This page records a search for the strain along [0001] under uniaxial stress at which the minimum direct gap of ZrSi3GeSnN8 (R3m) comes to 1.08 eV, with a tolerance of 0.01 eV. All runs use LDA in CP2K. The crystal structures were relaxed beforehand with r2SCAN. The set of possible runs is fixed: -1.2, 0, +1.2 and +2.4 %.

At 0 %, the first value obtained is 0.99 eV. This is below the target. With only one point, the direction is not yet clear, so we try +1.2 % next, which gives 0.89 eV. A straight line through the last two runs reaches the target at about −1.1 %. The nearest available setting is −1.2 %, which gives 1.08 eV. That is close enough to the target of 1.08 eV, and the search stops after three runs.